Which of 12 crystals that contain barium has a band gap of 2.891 eV, within 0.200 eV? Calculations with PBEsol in CP2K answer this, one candidate at a time. Earlier calculations provide the mean nearest-neighbour distance for every candidate, as collected below.

```
candidate,mean nearest-neighbour distance (Å)
K2BaMgP2O8 (P-3m1),1.842
Ba2SrTi3O9 (P3m1),2.065
BaMoSe4 (I4_1/a),2.499
BaSc2HfO6 (P4/mmm),2.129
Ba2CdHgSe4 (Pmn2_1),2.785
BaCaS2 (R-3m),2.952
Rb2BaMgP2O8 (P-3m1),1.867
Ba2PI (R-3m),3.314
BaSrTiSnO6 (F-43m),2.157
BaSi2 (P4_332),2.746
BaSrCa2Nb2O9 (P-3m1),2.107
BaCuO2 (Cmcm),2.073
```

Earlier results for crystals that contain barium show that those with a larger mean nearest-neighbour distance mostly have a smaller band gap. This guides the choice among the candidates.

We begin with BaSi2, for which the calculation gives 0.000 eV.

Being too low, this points towards a smaller mean nearest-neighbour distance. The candidate Rb2BaMgP2O8, with a mean nearest-neighbour distance of 1.867 Å, gives 4.903 eV.

A linear estimate through the last two points gives a mean nearest-neighbour distance of about 2.228 Å for the target. The remaining candidate closest to this is BaSrTiSnO6, with 2.157 Å, and the calculation gives 2.733 eV.

That agrees with 2.891 eV within the tolerance, so this crystal is the one we were looking for.